### AlGa2BN4 (P-42m): finding the biaxial strain in the (001) plane that gives the wanted mean nearest-neighbour distance

At what biaxial strain in the (001) plane does the mean nearest-neighbour distance of AlGa2BN4 (P-42m) come to 1.746 Å within 0.001 Å? I determined this with PBEsol calculations in VASP. The available runs cover 0, +0.75, +1.5 and +2.25 % and nothing in between.

At 0 % the result is 1.741 Å.

With the value too low, I used what is known from physics: stretching a crystal usually moves its atoms apart. That pointed me to +1.5 %, and the run gave 1.750 Å.

By a linear estimate from the last two runs, the target lies near +0.83 %. I run the closest available setting, +0.75 %, and get 1.746 Å.

This lies close enough to the target of 1.746 Å, and I stopped after three runs.